We require a crystal, from 11 crystals of space group Pm-3m, whose shear modulus is 192 GPa (tolerance 8 GPa). Each candidate is calculated in turn with VASP at the AM05 level.

Previous calculations provide the mean nearest-neighbour distance for each candidate, as follows.

| candidate | mean nearest-neighbour distance (Å) |
|---|---|
| TaV3C4 | 2.1102 |
| CaB6 | 1.8625 |
| Sn | 3.0348 |
| LaB6 | 1.8464 |
| La3SnO | 2.7028 |
| TaMo3C4 | 2.1754 |
| Sb | 3.0624 |
| Bi | 3.2281 |
| BaB6 | 1.9344 |
| La3ZrO | 2.7117 |
| Ti4C3N | 2.1327 |

The selection draws on earlier results for crystals of space group Pm-3m, in which a larger mean nearest-neighbour distance has mostly been accompanied by a lower shear modulus.

The first candidate is Bi, with a shear modulus of 17 GPa. Next comes Ti4C3N, chosen for its smaller mean nearest-neighbour distance of 2.1327 Å because the last result was too low, and it yields 208 GPa. The straight line through the two latest results meets the target at a mean nearest-neighbour distance of about 2.2245 Å. Among the remaining crystals TaMo3C4, with 2.1754 Å, is closest, and its result is 196 GPa. This is the crystal sought, and the search ends after three runs.